Question: which of 10 crystals that contain tungsten has a density of states near the Fermi level of 0.57 states/eV per atom, within 0.02 states/eV per atom? We calculate the density of states near the Fermi level with PBEsol in FLEUR MaX-R8.1, one candidate at a time. Structure relaxation was done separately, with r2SCAN. The mean atomic mass of every candidate is already known:

\begin{tabular}{lrr}
\hline
candidate & structure & mean atomic mass (u) \\
\hline
TiTa2WSi4 & Pmm2 & 88.2 \\
NbW2CN2 & Amm2 & 83.4 \\
WMo2 & I4/mmm & 125.2 \\
IrW & Cmmm & 188.0 \\
InWO4 & Cmmm & 60.4 \\
TaW2N3 & P-6m2 & 98.4 \\
W2B & I4/mcm & 126.2 \\
Ir3W & P6\_3/mmc & 190.1 \\
Co4W & I4/m & 83.9 \\
Zr2VWN4 & Cm & 59.2 \\
\hline
\end{tabular}

For crystals that contain tungsten, earlier results point one way: a higher mean atomic mass mostly comes with a higher density of states near the Fermi level. The choice of candidate follows this. We start with Zr2VWN4, which gives 0.41 states/eV per atom. The value falls short. A higher mean atomic mass should help, so NbW2CN2, at 83.4 u. It gives 0.32 states/eV per atom. That is further off, although the mean atomic mass of NbW2CN2 pointed the other way. So the mean atomic mass is only a guide. The search continues. Since that is too low, we pick a crystal with a higher mean atomic mass, namely WMo2 at 125.2 u. It gives 0.57 states/eV per atom. That settles it. This crystal is the one looked for.